Screening crystals that contain magnesium by their minimum direct gap

We search among 11 crystals that contain magnesium for one whose minimum direct gap equals 9.308 eV to within 0.200 eV. Each candidate is calculated in turn, using HSEsol in VASP. The structures used here were not relaxed with the same method but had been relaxed beforehand with PBEsol. The mean atomic mass is already known for every candidate, and the table below lists it.

```
candidate,structure,mean atomic mass (u)
Mg3TeSe2,P-3m1,59.7
Mg2CrSO8,Amm2,21.7
MgCd4Te3Se2,I-4m2,101.5
MgF2,Pa-3,20.8
Mg2SiGeO6,Cc,24.5
Mg3SeS2,I-4m2,36.0
MgZn2Cd3Te6,P3m1,104.8
Mg3P2,P-3m1,27.0
MgHgS2,P-4m2,72.3
Mg4SiSnO8,F-43m,26.6
MgPbSeS,P3m1,85.6
```

For crystals that contain magnesium, earlier results suggest that the mean atomic mass and the minimum direct gap tend to move in opposite directions: a higher mean atomic mass mostly comes with a smaller minimum direct gap. This guides the choice of candidates. We start with MgHgS2, for which the calculation gives 2.053 eV. Since the value lies below the target, we turn to a crystal with a lower mean atomic mass, namely MgF2 with 20.8 u, and obtain 9.178 eV. Because this result meets the target of 9.308 eV within the tolerance, this crystal is the one the search was after.